# Which of the crystals that contain magnesium has the wanted minimum direct gap

Which of the 9 crystals that contain magnesium has a minimum direct gap of 2.141 eV, within 0.200 eV? We calculate the minimum direct gap of one candidate after another with HSE06 in the unnamed code.

For reference, the table lists the volume per atom of each candidate, taken from earlier calculations.

| candidate | volume per atom (Å³) |
|---|---|
| MgHgTe2 (P3m1) | 34.58 |
| MgBeSi2As4 (I-4) | 21.12 |
| Mg2C (antifluorite) | 13.23 |
| MgCdPb2N4 (I-4) | 15.84 |
| BaMgF4 (Cmc2_1) | 14.78 |
| MgGeP2 (I-42d) | 22.03 |
| MgTiO3 (R-3) | 10.18 |
| MgHgS2 (P3m1) | 24.32 |
| MgCdSe2 (P-3m1) | 21.92 |

Among crystals that contain magnesium, a larger volume per atom has mostly gone together with a smaller minimum direct gap in earlier results. This trend, which we apply only within crystals that contain magnesium, guides our choice. The first candidate is MgCdPb2N4, whose minimum direct gap comes out at 0.255 eV. Since the result is below the target, we turn to a crystal with a smaller volume per atom, namely MgTiO3 (10.18 Å³). It gives 5.393 eV. The linear estimate from the last two results is a volume per atom of roughly 13.76 Å³. Among those left, Mg2C, at 13.23 Å³, is nearest, and its calculation gives 2.337 eV. We have therefore found the crystal in question and can stop here.